We want to find, among 11 crystals of four elements, a crystal whose formation energy is -2.189 eV/atom, allowing 0.100 eV/atom. The formation energy is calculated for one candidate after another with PBEsol in VASP.

The following table lists the mean nearest-neighbour distance for each candidate, taken from earlier calculations.

| candidate | mean nearest-neighbour distance (Å) |
|---|---|
| CoIrSiGe (P2_1) | 2.383 |
| KNaSb2O6 (R3) | 2.094 |
| Rb3TaNb2O9 (Cm) | 2.087 |
| TiZn2SiO6 (R3) | 1.847 |
| TiSiPb2O6 (Fm-3m) | 2.014 |
| TiAlAgPd (F-43m) | 2.708 |
| Zr2HfGeO8 (I-42m) | 1.944 |
| Ba3Zr2HfO9 (P4/mmm) | 2.253 |
| Sc2Ge2Te4Se (Cm) | 2.780 |
| Ba3MgSn4O12 (Pmm2) | 2.143 |
| Ti3TaAl6Ni2 (P2/m) | 2.556 |

Earlier results for crystals of four elements show that those with a larger mean nearest-neighbour distance mostly have a higher formation energy, and this guides the choice.

Our first choice is Sc2Ge2Te4Se. The result is -0.723 eV/atom.

Too high. The next candidate, CoIrSiGe, has a smaller mean nearest-neighbour distance of 2.383 Å and gives -0.447 eV/atom.

The result for CoIrSiGe went against the rule of thumb, away from the target. This shows the mean nearest-neighbour distance is not the whole story, and the search continues. Since the value is too high, we pick a candidate with a smaller mean nearest-neighbour distance. That is Zr2HfGeO8, at 1.944 Å, which yields -3.155 eV/atom.

From a linear estimate based on the last two results, the target lies at a mean nearest-neighbour distance of about 2.101 Å. The nearest remaining candidate, KNaSb2O6 with 2.094 Å, gives -1.713 eV/atom.

If we draw a straight line through the last two results, the target falls at a mean nearest-neighbour distance of roughly 2.044 Å. The closest candidate left is TiSiPb2O6, at 2.014 Å, which yields -2.237 eV/atom.

The search is complete after five runs, since this crystal meets the requirement.